The strain along [001] under uniaxial stress at which the birefringence of MgTe (zinc blende) reaches -0.004, within 0.001, is sought by calculations with PBEsol in the unnamed code. The available settings are limited to -1, 0, +1 and +2 %.

At +2 %, a value of 0.010 is obtained in the first run. 0 % was chosen next and gave 0.000. It was selected because the first run, made at an extreme setting, gave a value that was too high, which leaves only the settings on one side. A straight-line estimate through the last two points gives about -0.8 %. The nearest available setting is -1 %, and it yields -0.005. This lies within the tolerance of the target, and the search is stopped here.